Searching point defects in crystals that contain platinum for a target defect formation energy

The question is which of 10 point defects in crystals that contain platinum comes within 0.090 eV of a defect formation energy of 2.650 eV. Calculations with r2SCAN in the unnamed plane-wave code check one candidate at a time. From earlier calculations, the candidates have the following maximum shifts of a host atom:

```
candidate   crystal structure                                                        defect  max. shift of a host atom (Å)
Pt2Si3               P6_3/mmc                                  Pt vacancy, cell of 29 atoms                          0.741
Pd2PtIrSi4                 Pm    Pd vacancy (next to 2 Pd, 2 Pt and 6 Si), cell of 31 atoms                          0.195
Ti2VPt                Heusler                                  Pt vacancy, cell of 31 atoms                          0.195
PdPtGe                     Pm             Pt-on-Pd antisite (site 1 of 3), cell of 27 atoms                          0.103
Ga7Pt3                  Im-3m                                  Pt vacancy, cell of 39 atoms                          0.163
MnPt8                  I4/mmm  Mn-on-Pt antisite (next to 1 Mn and 11 Pt), cell of 27 atoms                          0.058
Zn3Al2Pt3                  Pm                    Pt vacancy (site 2 of 3), cell of 31 atoms                          0.189
NiPd2PtSi4                 Pm    Pd vacancy (next to 2 Pd, 2 Pt and 6 Si), cell of 31 atoms                          0.260
PtSb2                    Pa-3                                  Sb vacancy, cell of 23 atoms                          0.289
Ni3PtSi4                   Pm             Pt-on-Ni antisite (site 2 of 3), cell of 32 atoms                          0.112
```

Earlier results for point defects in crystals that contain platinum show a trend: the maximum shifts of a host atom and defect formation energies mostly rise together. This trend steers the choice of the next candidate.

The first calculation treats the Mn-on-Pt antisite in MnPt8 and yields 0.687 eV. That is too low, so the next candidate has a larger maximum shift of a host atom: the Sb vacancy in PtSb2, at 0.289 Å. It gives 2.722 eV. This crystal is the one the search looks for, and the search ends after two runs.